Here we search for the biaxial strain in the (0001) plane that brings the strain normal to the plane of Co2RhRu (P3m1) to −0.535 %, to within 0.100 %. Each trial is a calculation with PBEsol in GPAW. Only -1.5, -0.75, +0.75 and +1.5 % are available as settings for the runs, and any answer must be chosen from among them.

At −1.5 %, the starting point of the search, the result is 1.037 %. Because the current value is too high, we need to push it the other way. Here a basic physical fact helps: a crystal that is stretched in a plane usually gets thinner across it. Following it, we choose +0.75 % and obtain −0.511 %. With −0.511 % at +0.75 %, we have reached the target of −0.535 %. The search took two runs.